Calculations at the MACE-MPA-0 level with MACE 0.3.16 were used to find the biaxial strain in the (001) plane for which the mean nearest-neighbour distance of Cu2O (Pn-3m) equals 1.858 Å to within 0.001 Å. The search is limited to the values -1.2, 0, +1.2 and +2.4 %, at which calculations can be performed.

At -1.2 %, a value of 1.856 Å was obtained.

The value obtained so far was too low. Since stretching a crystal usually moves its atoms apart, the search moved to 0 %, which gave 1.858 Å. This is within the tolerance, and the search was therefore ended.